Matching a wanted surface energy within a set of films that contain indium

Calculations with r2SCAN in VASP were made one candidate at a time to find which of 13 films that contain indium had a surface energy of 0.8 J/m², with a tolerance of 0.1 J/m².

The mean nearest-neighbour distance of each candidate was known from earlier calculations and is listed in the following table.

```
candidate,crystal structure,film,mean nearest-neighbour distance (Å)
Ga2InAu2(0001),P6_3/mmc,12.8 Å,2.627
YScInN3(100),C2/m,4.9 Å,2.262
InAlN2(010),Pna2_1,6.6 Å,1.894
InSb(10-10),wurtzite,11.9 Å,2.810
GaIn3Sb2As2(010),Cm,6.6 Å,2.601
ScInO3(11-20),R3c,5.4 Å,2.038
Cr2In(110),I4/mmm,8.5 Å,2.335
AlInSbP(11-20),R3m,8.6 Å,2.467
AlIn2SbP2(010),Imm2,4.3 Å,2.462
Al2In2BP5(010),Cm,3.8 Å,2.170
AlIn2Sb3(11-20),P3m1,9.1 Å,2.744
InBiTe2(11-20),R-3m,9.0 Å,3.015
Sc2InNi2(100),P4/mbm,7.1 Å,2.565
```

In choosing among the candidates, use was made of earlier results for films that contain indium: those with a larger mean nearest-neighbour distance had mostly shown a lower surface energy. The first candidate was InSb(10-10), whose surface energy came out at 0.4 J/m². The value lay below the target. The next candidate therefore had a smaller mean nearest-neighbour distance: Ga2InAu2(0001), with 2.627 Å, which gave 0.8 J/m². It was thus the crystal that had been looked for, with a result matching the target of 0.8 J/m².